Our question is simple to state: what share of Al replaced by Ga brings the formation energy of Al3InO6 (R3) to -2.4516 eV/atom, to within 0.0600 eV/atom? Calculations with PBE in VASP 6.6.1 will tell us. Runs are available at 0, 33.3, 66.7 and 100 % and at no other settings.

Starting at 0 %, the calculation returns -2.5989 eV/atom. The value from the first run, made at the end of the range, is too low. The remaining settings all lie on one side, so 66.7 % comes next. It yields -2.0168 eV/atom. The target lies between the results at 0 % and 66.7 %, so we try 33.3 %, which lies between them. It gives -2.3075 eV/atom. This search does not succeed. The neighbouring settings 0 % and 33.3 % give results on either side of the target of -2.4516 eV/atom, but both are outside the tolerance. The closer result belongs to 33.3 %, at -2.3075 eV/atom. Joining the two results with a straight line, we would expect the target at about 17 %.